Calculations with SIESTA 5.4.2 at the PBEsol level are employed to determine the biaxial strain in the (100) plane at which the mean nearest-neighbour distance of Ga (Cmce) equals 2.5322 Å within 0.0020 Å. It should be kept in mind that the available settings are limited to 0, +1.2, +2.4 and +3.6 %.

A calculation at +3.6 % provides the starting value of 2.5467 Å. The result so far was too high, and since stretching a crystal usually moves its atoms apart, the next run used +1.2 %, which gave 2.5151 Å. A straight line through the last two runs reaches the target at about +2.5 %, and the nearest available setting, +2.4 %, gives 2.5311 Å. The result is therefore close enough to the target, and the search concluded after three runs.